Setting the band gap of LaGaO3 (R-3c) by adjusting the biaxial strain in the (0001) plane

At what biaxial strain in the (0001) plane does LaGaO3 (R-3c) reach a band gap of 2.843 eV, to within 0.030 eV? Calculations with PBE in CP2K answer this. Any answer must be taken from the settings that can actually be run, which are -1.2, 0, +1.2 and +2.4 %.

A first calculation at 0 % yields 3.263 eV. That is too high, and a single run does not show which way to go, so a second run is made at +1.2 %. It gives 3.055 eV.

Drawing a straight line through the last two results puts the target at roughly +2.4 %. We therefore run at +2.4 %, the closest setting available, and get 2.846 eV. This is within tolerance. The answer is +2.4 %, where the value is 2.846 eV, found after three runs.

All of the runs above are collected in the following table, in the order in which they were made.

```
strain (%)  band gap (eV)
0                   3.263
1.2                 3.055
2.4                 2.846
```